**Finding the strain along [100] under uniaxial stress at which Sc4N3F3 (C2) has the wanted band gap**

At which strain along [100] under uniaxial stress does Sc4N3F3 (C2) reach a band gap of 1.986 eV, within 0.010 eV? We settle this with PBEsol calculations done in Quantum ESPRESSO. The setup allows runs at -2, -1, 0, +1 and +2 % only, and nothing in between.

A first run at 0 % yields 1.862 eV. The value is below the target. With only one point we cannot yet see the direction, so the next run was at -1 %, giving 1.923 eV. A linear estimate from the two most recent runs gives about -2.0 %. The nearest available setting is -2 %, which yields 1.992 eV. This lies close enough to the target value of 1.986 eV, so no further runs are needed.